At what share of Ga replaced by Al does the density of Ga5Sb4As (Cm) equal 4.4 g/cm³ to within 0.1 g/cm³? This is determined by r2SCAN calculations in VASP 6.6.1. The set of permitted settings is restricted to 0, 20, 60, 80 and 100 %.

The first run, at 20 %, gives 5.2 g/cm³. Since the result lies above the target and one run fixes no direction, a further run is made at 80 %. It yields 4.4 g/cm³. The result lies within the tolerance, so the search ends here.